I ran PBE in Quantum ESPRESSO 7.5 to find the biaxial strain in its plane at which WSeS (single layer) reaches a band gap of 1.567 eV. The tolerance was 0.030 eV. I can only run it at 0, +0.8, +1.6 and +3.2 %.

I started at 0 %. That gives 1.704 eV.

My first run sat at the very end of the available settings. Its value came out too high. So the search can only move in one direction. I ran +0.8 % next. The result is 1.580 eV.

That is within the tolerance, so the search stops here.